Search over the biaxial strain in the (100) plane for a target density of HfTi2NiSi4 (Pm)

Calculations with r2SCAN in VASP 6.6.1 are used to find the biaxial strain in the (100) plane at which HfTi2NiSi4 (Pm) has a density of 6.14 g/cm³, to within 0.01 g/cm³. Calculations are available for -0.75, 0, +0.75 and +1.5 % only.

At 0 %, the first run yields 6.09 g/cm³.

It is known that stretching a crystal usually lowers its density. As the current value is too low, −0.75 % is run next and gives 6.14 g/cm³.

The target of 6.14 g/cm³ is met at −0.75 %, with 6.14 g/cm³, after two runs.